## Target minimum direct gap of GaP (zinc blende) and the strain along [001] under uniaxial stress that yields it

For GaP (zinc blende), we vary the strain along [001] under uniaxial stress until the minimum direct gap matches 1.362 eV within 0.020 eV. All runs use LDA in Elk. The crystal structures come from a prior relaxation with r2SCAN. The available settings are limited to 0, +1.5, +3 and +4.5 %.

A first run at 0 % gives a value of 1.615 eV.

Since the first run starts from the edge of the range and gives too high a value, the search can only move one way. The run with +1.5 % follows and gives 1.525 eV.

A straight line through the last two runs reaches the target at about +4.2 %. The nearest available setting is +4.5 %, which gives 1.315 eV.

The target lies between the results at +1.5 % and +4.5 %, so we next run +3 %, which lies between them. It gives 1.425 eV.

No setting meets the tolerance. The target of 1.362 eV lies between the results for +3 % and +4.5 %, which are neighbouring settings, but neither result falls within the tolerance. The closer of the two is +4.5 %, with 1.315 eV. A linear interpolation between the two results reaches the target at about +3.9 %.